Task: find which of 11 crystals that contain titanium has a linear thermal expansion coefficient at 300 K of 9.53 ×10⁻⁶/K within 0.10 ×10⁻⁶/K, calculating the linear thermal expansion coefficient at 300 K with PET-OMAD-S in UPET for one candidate at a time. Earlier calculations give the Debye temperature of each candidate:

<table>
<tr><th>candidate</th><th>structure</th><th>elastic Debye temperature (K)</th></tr>
<tr><td>TiCoSb</td><td>half-Heusler</td><td>399.2</td></tr>
<tr><td>Sc3TiN4</td><td>Pm-3m</td><td>941.3</td></tr>
<tr><td>TiB</td><td>Pnma</td><td>885.4</td></tr>
<tr><td>TiCu</td><td>P4/nmm</td><td>421.9</td></tr>
<tr><td>Hf2TiN3</td><td>P-3m1</td><td>539.1</td></tr>
<tr><td>TiNbRu2</td><td>Heusler</td><td>371.6</td></tr>
<tr><td>TiTa2C3</td><td>Immm</td><td>567.5</td></tr>
<tr><td>Sc2TiB6</td><td>R-3m</td><td>1096.8</td></tr>
<tr><td>ZrTiC2</td><td>P4/mmm</td><td>724.5</td></tr>
<tr><td>Ti3Ru2Os</td><td>P-3m1</td><td>441.4</td></tr>
<tr><td>TiZnIr2</td><td>P4/mmm</td><td>305.2</td></tr>
</table>

The choice is guided by earlier results for crystals that contain titanium: a higher Debye temperature mostly means a smaller linear thermal expansion coefficient at 300 K.

Sc3TiN4 comes first and yields 7.42 ×10⁻⁶/K.

Below the target, so a lower Debye temperature is needed: TiTa2C3, at 567.5 K, gives 6.12 ×10⁻⁶/K.

TiTa2C3 moves away from the target, so Debye temperature is not the only factor. Continuing. Since the result is too low, the next candidate has a lower Debye temperature. I chose TiZnIr2 (305.2 K), which gives 9.58 ×10⁻⁶/K.

This is the crystal sought. The search took three runs.